Which of 15 crystals that contain gallium has an effective electron mass of 0.24 mₑ, within 0.02 mₑ? To answer this, the effective electron mass is calculated candidate by candidate at the PBE level using VASP.

Previously computed values of the band gap are collected for all candidates in the following table.

\begin{tabular}{lr}
\hline
candidate & band gap (eV) \\
\hline
Sc2GaInO6 (R32) & 3.1 \\
Ga2InP3 (R3) & 0.8 \\
YAl6GaO12 (P1) & 3.7 \\
AlGa3As3P (Amm2) & 0.7 \\
Na2GaCoO4 (P-3m1) & 1.0 \\
Ga4InN5 (Imm2) & 0.8 \\
ZnGa4CdO8 (C2/m) & 0.8 \\
AlGa5As6 (C222) & 0.4 \\
Sc2GaInS6 (R3) & 0.9 \\
YSc6GaN8 (C2/m) & 0.3 \\
Al5GaIn2O12 (P1) & 2.8 \\
YScGa2N4 (Cm) & 1.3 \\
GaBiO3 (R32) & 1.5 \\
Al4GaP5 (R3m) & 1.6 \\
Al4GaInN6 (R3) & 2.5 \\
\hline
\end{tabular}

Among crystals that contain gallium, previous calculations show that a larger band gap generally accompanies a larger effective electron mass. The selection is informed by this correlation.

The search starts with Na2GaCoO4, yielding 1.86 mₑ. As this exceeds the target, a crystal with a smaller band gap is chosen next: YSc6GaN8, with 0.3 eV, which gives 0.24 mₑ. This crystal thus satisfies the target, and the search ends after two runs in total.